The question is which pressure gives Rb (bcc) a density of 1.94 g/cm³, within 0.06 g/cm³. It was answered by calculations with PBEsol in the unnamed plane-wave code. Bear in mind that we can only look at 0, 0.3, 0.7, 1.5, 3, 5, 7.5 and 10 GPa, since those are the settings for which runs can be done here.

A first calculation at 0 GPa yields 1.64 g/cm³. The value so far is too low. Since pressure raises the density, the next setting to try is 3 GPa, which gives 2.58 g/cm³. A straight-line estimate through the last two runs lands at about 0.96 GPa. Since 0.7 GPa is the nearest available setting, that was run next, giving 1.95 g/cm³. The search is finished: the result lies within the tolerance, reached in three runs.